**Finding the pressure that gives BeSO4 (I-4) a target change in volume per atom**

Target: a change in volume per atom of -10.72 % for BeSO4 (I-4), within 0.80 %. The pressure is varied in PET-OMAD-S runs with UPET. Calculations can be done at 4, 8, 12 and 16 GPa and at no other settings.

A first run at 12 GPa yields -22.53 %.

Too low. One run gives no direction, so the second is at 16 GPa, giving -26.25 %.

The last step moved away from the target, so the search turns to 8 GPa, on the other side. It gives -17.57 %.

From the last two runs, a straight line points to about 1.7 GPa. Running at the nearest setting, 4 GPa, gives -10.65 %.

With this result inside the tolerance, the search is complete.